## Search over the pressure for a target mean nearest-neighbour distance of SiO2 (P3_221)

I wanted to know at which pressure the mean nearest-neighbour distance of SiO2 (P3_221) would come to 1.5994 Å, within 0.0007 Å. This was worked out with r2SCAN calculations in the unnamed code. Because runs were possible at 0, 4, 8 and 12 GPa only, the search was restricted to this set of settings.

At 0 GPa, the first calculation gave 1.6122 Å. At this point the value was too high. From physics, pressure usually brings the atoms closer together. Following this, 4 GPa was run next and gave 1.6074 Å. A straight line through the last two runs reached the target at about 10.7 GPa. The nearest available setting was 12 GPa, which gave 1.5992 Å. Since this lay within the tolerance, no further runs were needed, and three runs had been made in total.